Goal for SiC (wurtzite): find the thickness of a hydrogen-capped film with (10-10) faces that gives an electron affinity of 1.62 eV, to within 0.02 eV. Runs are done in VASP at the HSE06 level. Structures used here were first relaxed at the r2SCAN level. We can set up runs at 8, 10.7, 13.3 and 16 Å and at no other setting.

Starting at 13.3 Å, the calculation gives 1.97 eV. Too high so far, and one run does not show which way to go. A second run at 8 Å gives 1.63 eV. Close enough to 1.62 eV. Stopped after two runs.